## Finding a crystal with a chosen longitudinal speed of sound among crystals that contain rubidium

Which of these 13 crystals that contain rubidium has a longitudinal speed of sound of 3.57 km/s, within 0.04 km/s? We calculate the longitudinal speed of sound with PBEsol in VASP, one candidate at a time. Here are the candidates together with their known mean atomic mass.

```
candidate          structure  mean atomic mass (u)
RbCdP                 P4/nmm                  76.3
Rb2Ca2SbAs              P4mm                  74.6
RbAu3Se2               P-3m1                 139.1
RbMgSb                P4/nmm                  77.2
Rb2KNbO8               I-42m                  35.9
Rb3NaBr4               Pm-3m                  74.9
RbK3ZnP2                 R3m                  47.2
Rb3NbO8                I-42m                  39.8
RbLiS               P6_3/mmc                  41.5
RbO                     Immm                  50.7
Rb2IBrO6                 R3m                  47.4
CsRb3F4                Pm-3m                  58.2
RbGeI3      cubic perovskite                 107.8
```

Among crystals that contain rubidium, a higher mean atomic mass has mostly gone with a lower longitudinal speed of sound in earlier results. This tells us where to look first.

1. The search starts at RbGeI3, and the longitudinal speed of sound we obtain is 2.88 km/s.
2. The result is below the target, so the next candidate should have a lower mean atomic mass. We take Rb2Ca2SbAs, whose mean atomic mass is 74.6 u, and get 3.22 km/s.
3. From the last two results, a straight line suggests a mean atomic mass of roughly 40.4 u. Among the candidates still open, Rb3NbO8 is closest with 39.8 u. It gives 3.60 km/s.

This crystal meets the target of 3.57 km/s within the tolerance, so it is the one we were looking for. The search took three runs.